# Lattice thermal conductivity at 300 K of GaAs (zinc blende) as a function of biaxial strain in the (111) plane

The runs below seek the biaxial strain in the (111) plane at which GaAs (zinc blende) has a lattice thermal conductivity at 300 K of 33 W/(m K), within 1 W/(m K). All of them were carried out with PBEsol in GPAW 26.7.0. Because runs are possible only at -3, -1.5, 0 and +1.5 %, any setting outside this list lies beyond what the data set can address.

At -1.5 %, the starting point, the calculation yields 38 W/(m K).

The result is too high, but one run cannot show which way the setting should change, so the next calculation is done at +1.5 %. It gives 33 W/(m K).

This is within the tolerance of the target, so the search ended here after two runs.